This part looks for the share of Ga replaced by Al that gives Ga3InAs4 (P-43m) a band gap of 1.6 eV, within 0.1 eV. All runs use PBEsol in SIESTA. Calculations are only available at the following settings: 0, 16.7, 83.3 and 100 %.

Our first run is at 0 % and gives 0.2 eV. A first run at the outermost setting gave a value that was too low. The only way to go from there is toward the other end, so we tried 16.7 % next and got 0.4 eV. That moved in the right direction, though not far enough. The next run is at 83.3 %, further on, and gives 1.1 eV. The direction was right, the distance too short. A run further along at 100 % gives 1.5 eV. This is close enough to the target of 1.6 eV, and the search ends after four runs.